### Share of Na replaced by Ag as a means to set the density of Na3P (ReO3 type)

The question is at which share of Na replaced by Ag the density of Na3P (ReO3 type) reaches 1.8 g/cm³, within 0.2 g/cm³. Calculations with r2SCAN in the unnamed code answer it. Values can be obtained at 0, 22.2, 55.6, 77.8 and 100 %, but not in between.

The search starts at 77.8 %. This gives 4.2 g/cm³.

The value is too high. The direction is not yet known. A second run at 100 % gives 5.5 g/cm³.

A linear estimate from the last two runs puts the target near 37 %. The closest available setting is 22.2 %, which gives 1.8 g/cm³.

That is within the tolerance, so no further run is needed.